The question here is which of 14 crystals that contain platinum has an elastic constant C44 of 112.9 GPa, within 3.0 GPa. We calculate the elastic constant C44 for one candidate at a time with MACE-MPA-0 in MACE. From previous calculations, we already know the volume per atom of every candidate. They are listed below.

| candidate | volume per atom (Å³) |
|---|---|
| MnFe2Co2NiPdPt (R3m) | 12.939 |
| PtMo2 (R32) | 15.259 |
| FePtIr6 (P4/mmm) | 14.335 |
| LaZnPt2 (P6_3/mmc) | 19.351 |
| Co3PdPt2 (P3m1) | 13.678 |
| PtSi5SnC5 (P3m1) | 12.555 |
| Fe2Co2NiPt (P4mm) | 12.242 |
| ZnAgPt2 (P4/mmm) | 15.658 |
| Pd2Pt3 (R-3m) | 15.515 |
| HfPtGe (half-Heusler) | 19.555 |
| GdPtSn2 (P4/mmm) | 22.622 |
| CoPdPt (I4mm) | 14.195 |
| FePdPt2 (P4/mmm) | 14.899 |
| SmNiPtSi2 (I4mm) | 16.743 |

For crystals that contain platinum, earlier results suggest that the volume per atom and the elastic constant C44 tend to move in opposite directions: a larger volume per atom mostly means a lower elastic constant C44. That guides which candidate to try.

1. Starting with LaZnPt2, we get 27.9 GPa.
2. That is too low. The next candidate, CoPdPt, has a smaller volume per atom (14.195 Å³) and gives 112.4 GPa.

So this crystal matches within the tolerance, and the search stops here.